We search 14 crystals of space group P3m1 for a maximum zone-centre phonon frequency without LO shift of 345 cm⁻¹, with a tolerance of 20 cm⁻¹. Candidates are calculated one by one using LDA in CP2K. Each candidate's mean atomic mass is already available. The table lists it.

| candidate | mean atomic mass (u) |
|---|---|
| TiSnSeS3 | 56.95 |
| Al2InBiAs2 | 87.93 |
| GaIn3Se4 | 91.26 |
| Zn3HgSe2S2 | 77.35 |
| AlIn2Bi3 | 147.26 |
| AlGa2As2N | 55.05 |
| GaInSeS | 73.89 |
| CdHg2Te2S | 133.47 |
| B2TeC | 40.31 |
| Si2GeC | 35.20 |
| Al3Ga3SbAs5 | 65.54 |
| GaIn2SbAs2 | 95.16 |
| Bi2SbTe3 | 153.75 |
| Pb4TeSeS2 | 137.44 |

The search is guided by earlier results for crystals of space group P3m1: where the mean atomic mass is higher, the maximum zone-centre phonon frequency without LO shift is mostly lower.

First we calculate Pb4TeSeS2: the maximum zone-centre phonon frequency without LO shift is 229 cm⁻¹. We need a higher value and therefore a lower mean atomic mass. The next candidate, CdHg2Te2S (133.47 u), yields 266 cm⁻¹. Since the value is below the target, the next choice is GaIn2SbAs2, whose mean atomic mass is lower at 95.16 u. The result is 246 cm⁻¹. The rule of thumb fails for GaIn2SbAs2, whose result moved away from the target. Since the mean atomic mass is not the only factor, we keep searching. Since the value is below the target, the next choice is Zn3HgSe2S2, whose mean atomic mass is lower at 77.35 u. The result is 343 cm⁻¹. The calculation for Zn3HgSe2S2 gives 343 cm⁻¹, which meets the target. In total the search needed four runs.